# Tuning the mean nearest-neighbour distance of Ga5InN6 (Cm) by biaxial strain in the (001) plane

At what biaxial strain in the (001) plane does the mean nearest-neighbour distance of Ga5InN6 (Cm) reach 1.9718 Å, within 0.0010 Å? To be settled by PET-OMat-S calculations in UPET. Only -2, -1, 0, +1 and +2 % can be run, and nothing else is available.

The first calculation, at 0 %, comes out at 1.9783 Å. The result is too high, and stretching a crystal usually moves its atoms apart. Moved to -2 % accordingly, which gives 1.9643 Å.

From a linear estimate the target lies at about -0.9 %. The run at -1 %, as near as is available, gives 1.9712 Å. This is close enough to 1.9718 Å, so the search ends here, after three runs.